Suppose we want a crystal with a maximum gap near the Fermi level of 1.64 eV, give or take 0.08 eV, among 11 gallium-doped crystals. We calculate the maximum gap near the Fermi level of the candidates one by one with HSE06, using the unnamed plane-wave code. Earlier calculations already give the distance to the site's neighbours of each candidate, as listed in the following table.

```
candidate	crystal structure	defect	mean distance to neighbours (Å)
Ag2HgSiS4	I-42m	Ga-doped, cell of 32 atoms	2.5060
Bi2SiO5	Cmc2_1	Ga-doped, cell of 32 atoms	1.8343
Ca2Sn3O8	C2/m	Ga-doped, cell of 26 atoms	1.9933
CdSe	zinc blende	Ga-doped, cell of 32 atoms	2.5032
ZnAg2SiTe4	I-4	Ga-doped, cell of 40 atoms	2.6267
ZnCu2SiSe4	Pmn2_1	Ga-doped, cell of 32 atoms	2.4070
Cu2GeO4	I4_1/amd	Ga-doped, cell of 28 atoms	1.8617
Mg2InSbN4	Pmn2_1	Ga-doped, cell of 64 atoms	1.9807
InAgO2	R-3m	Ga-doped, cell of 28 atoms	2.0268
ZnGeP2	I-42d	Ga-doped, cell of 40 atoms	2.3785
Y2Si2O7	P2_1/m	Ga-doped, cell of 44 atoms	1.8089
```

For gallium-doped crystals, earlier results show that the distance to the site's neighbours and the maximum gap near the Fermi level mostly move in opposite directions, so that a larger distance to the site's neighbours goes with a smaller maximum gap near the Fermi level. We used this trend to pick the next candidate. We begin the search with Ga-doped ZnGeP2 and obtain a maximum gap near the Fermi level of 1.88 eV. Since we are above the target, we look for a larger distance to the site's neighbours. For Ga-doped ZnCu2SiSe4 it is 2.4070 Å, and the result is 1.61 eV. This crystal is therefore the one we set out to find, with 1.64 eV as the target, and no further candidates needed checking.